## Tuning the mean nearest-neighbour distance of PtMo3 (Pm-3n) by pressure

This memo reports a search for the pressure at which PtMo3 (Pm-3n) has a mean nearest-neighbour distance of 2.499 Å, to within 0.003 Å. All runs use PBEsol in GPAW 26.7.0. Runs are available only at 0, 5, 10 and 20 GPa.

The first run, at 5 GPa, gives 2.536 Å.

So far the value is too high, and pressure usually brings the atoms closer together. On that basis 20 GPa is next. Outcome: 2.499 Å.

Since this is within tolerance, the search ends after two runs.